Adjustment of biaxial strain in the (001) plane toward a set density for Ca4Mg7Zn (Amm2)

The target was a density of 2.23 g/cm³ for Ca4Mg7Zn (Amm2), within 0.01 g/cm³, reached by varying the biaxial strain in the (001) plane. The calculations used LDA in SIESTA. Runs were possible only at -1, 0, +1 and +2 %.

At 0 %, the first run gave 2.19 g/cm³. The value so far was too low. Since stretching a crystal usually lowers its density, the next run used −1 %, which gave 2.23 g/cm³. The result fell inside the tolerance, so no further runs were made. The search took two runs.